Which of the crystals of two elements has the wanted maximum lasting d-shell moment

The task is to find, among 13 crystals of two elements, a crystal with a maximum lasting d-shell moment of 0.24 μB, give or take 0.02 μB. We compute the candidates one by one with PBEsol+DMFT in w2dynamics 1.1.5 on the bands of Quantum ESPRESSO 7.5. Before the calculations, the structures were relaxed with r2SCAN+D3(BJ). The DMFT results are for the paramagnetic state at 600 K.

The table lists the maximum instantaneous d-shell moment of each candidate from earlier calculations.

| candidate | structure | max. instantaneous moment of a d shell (μB) |
|---|---|---|
| V2O5 | P2_1/m | 1.46 |
| V2Se | P4/nmm | 1.90 |
| NbS2 | CdI2 type | 1.68 |
| NbF4 | I4/mmm | 1.35 |
| MoS2 | P6_3/mmc | 1.72 |
| NbSe2 | R3m | 1.71 |
| NiO2 | P6_3mc | 1.20 |
| TiS2 | R3m | 1.45 |
| VSe2 | P6_3/mmc | 1.87 |
| PdSe2 | CdI2 type | 0.95 |
| NbS2 | P6_3/mmc | 1.69 |
| NiO2 | CdI2 type | 1.20 |
| PdO2 | CdI2 type | 1.12 |

Earlier results for crystals of two elements show that a larger maximum instantaneous d-shell moment mostly goes with a larger maximum lasting d-shell moment. This guides the choice.

First candidate: NiO2 (P6_3mc), with 0.00 μB.

Below target. V2O5 has a larger maximum instantaneous d-shell moment, 1.46 μB, and gives 0.06 μB.

The value is below the target. We move to a larger maximum instantaneous d-shell moment and try NbS2 (CdI2 type) (1.68 μB), which gives 0.15 μB.

A line through the last two points suggests a maximum instantaneous d-shell moment of roughly 1.90 μB. Among those left, V2Se is closest at 1.90 μB and gives 0.26 μB.

V2Se gives 0.26 μB, close enough to 0.24 μB. Total: four runs.